This entry records a search for the biaxial strain in the (001) plane that brings the in-plane stress of MnFeNi3Pt3 (P-4m2) to −10.10 GPa, with a tolerance of 0.90 GPa. Each run uses r2SCAN in VASP. Calculations are available only at -3, -1.5, +1.5 and +3 %.

The first run, at −1.5 %, gives −4.70 GPa. At this stage the result is too high. It is known that more stretching needs more tensile stress, so the search moved to −3 %, which gave −10.55 GPa. The target is met at −3 %, where the value is −10.55 GPa. The search took two runs. An interpolation between the runs puts the point of exactly −10.10 GPa at roughly −2.88 %.